## Which of the crystals of space group R3m that contain platinum has the wanted elastic constant C44

I looked for a crystal among 14 crystals of space group R3m that contain platinum whose elastic constant C44 is 8.58 GPa, allowing 0.80 GPa either way, using PET-MAD-S 1.6 in UPET on one candidate at a time. From earlier calculations I already have the formation energy for every candidate, listed below.

| candidate | formation energy (eV/atom) |
|---|---|
| Sr2AgPt | -0.50 |
| ZnPtAs2 | -0.10 |
| Sr2LiPt | -0.55 |
| SrZrPt2Bi2 | -0.89 |
| Pt4Te3SeS4 | -0.45 |
| PdPtTe2 | -0.34 |
| Cd3Pt2Sn | -0.37 |
| Sr2ZnPt | -0.66 |
| Ga3Pt2Sn | -0.58 |
| Hg3Pt2Sn | -0.14 |
| Sr2HgPt | -0.60 |
| Sr2CdPt | -0.57 |
| BaSrHf2Pt4Bi4 | -0.85 |
| Y2PdPtBi2 | -1.13 |

The choice is guided by earlier results for crystals of space group R3m that contain platinum, where a higher formation energy has mostly come with a lower elastic constant C44.

Starting with Sr2CdPt, I obtain an elastic constant C44 of 13.91 GPa. The result is too high. Next is Cd3Pt2Sn, whose formation energy is higher at -0.37 eV/atom, and it gives 16.87 GPa. Cd3Pt2Sn did not behave as the rule of thumb predicts and moved the value away from the target. I conclude that the formation energy is not everything and continue. To bring the value down I go to a higher formation energy: ZnPtAs2 at -0.10 eV/atom gives 7.93 GPa. This crystal meets the target within the tolerance, and I stopped after three runs.